Which of 13 crystals of space group Imma has a formation energy of -1.48 eV/atom, within 0.09 eV/atom? I worked through them one at a time with PBEsol calculations in GPAW 26.7.0. The table below gives the known mean atomic mass of each candidate.

| candidate | mean atomic mass (u) |
|---|---|
| TiTaMo | 108.26 |
| TiMnO3 | 30.16 |
| ZrTaW | 152.00 |
| Cu4SiGe | 59.15 |
| TiSnTe4 | 112.83 |
| ZrNbW | 122.66 |
| LaGa2 | 92.79 |
| ZrAlPd | 74.88 |
| MoSnS4 | 57.15 |
| HfSnS4 | 70.91 |
| ZrVW | 108.67 |
| BaZrSn2O7 | 52.54 |
| CsKPdCl4 | 60.03 |

Among crystals of space group Imma, a higher mean atomic mass has mostly gone with a higher formation energy in earlier results. I relied on that when picking candidates.

I began with BaZrSn2O7. Its formation energy comes out at -2.37 eV/atom. That is too low. The next candidate has a higher mean atomic mass. It is ZrAlPd, at 74.88 u, and it gives -0.75 eV/atom. A straight line through the last two results puts the target at a mean atomic mass of about 64.81 u. Of the candidates left, CsKPdCl4 comes nearest with 60.03 u, and it gives -1.44 eV/atom. This crystal is the one I was searching for.